For PtS (P4_2/mmc), we search for the pressure that gives an elastic constant C44 of 24.39 GPa, within 0.40 GPa. Each run uses PBEsol in Quantum ESPRESSO. The workflow accepts only 0, 2.5, 5, 7.5 and 10 GPa as settings, so the answer has to come from this list.

Starting at 0 GPa, we obtain 28.27 GPa. We begin at the edge of the range and get a value that is too high. This leaves one direction open, so we continue with 2.5 GPa and obtain 26.26 GPa.

A straight line through the last two runs reaches the target at about 4.8 GPa. The nearest available setting is 5 GPa, which gives 24.23 GPa. That hits the target. The search ends at 5 GPa with 24.23 GPa, after three runs.